Which pressure gives Mg3Zn2O5 (I4/mmm) a lattice parameter c of 21.043 Å, within 0.030 Å, is the question here, and calculations with PBE+D3 in VASP settle it. Runs are available at 0, 5, 10 and 20 GPa and at no other settings.

At 0 GPa, the first calculation yields 21.267 Å. The current result is too high, and pressure usually shortens the lattice parameters. The next run therefore uses 5 GPa and yields 21.063 Å. With this result inside the tolerance, the search concludes.